# Screening crystals that contain antimony for a target effective electron mass

Which of 16 crystals that contain antimony has an effective electron mass of 0.480 mₑ, within 0.020 mₑ? We calculate the effective electron mass one candidate at a time with vdW-DF-C09 in SIESTA 5.4.2.

The candidates and their minimum direct gaps, known from earlier calculations, are listed below.

```
candidate    structure  minimum direct gap (eV)
InSi2SbO8        I-4m2                      0.6
Li2VSbO6           R-3                      2.0
ScSb3Te5Se          Pm                      0.5
ScGe2SbSe5        P3m1                      0.7
InBSbP             R3m                      0.7
Ga6SbAsP4         C222                      0.7
ScGe2SbS5         P3m1                      0.8
Ge2Sb2Te4S         R3m                      0.5
ScGe2SbTe5        P3m1                      0.4
LiSbSeO            R3m                      2.0
Sc2GeSb2Se7      P-3m1                      0.5
Li2SbPO6           R-3                      2.1
TaSbO5              Pm                      1.4
CdSb2           Pna2_1                      0.7
Na2NbSbO6          R-3                      2.4
InSb3S6            R3m                      0.3
```

Since earlier results for crystals that contain antimony show a larger minimum direct gap mostly accompanying a larger effective electron mass, the search among them relied on this tendency.

For the first candidate, LiSbSeO, the calculation gives 0.367 mₑ. With the result too low, the search moves to Na2NbSbO6, whose minimum direct gap of 2.4 eV is larger, and obtains 0.476 mₑ. That places it within the tolerance, and the search concludes after two runs.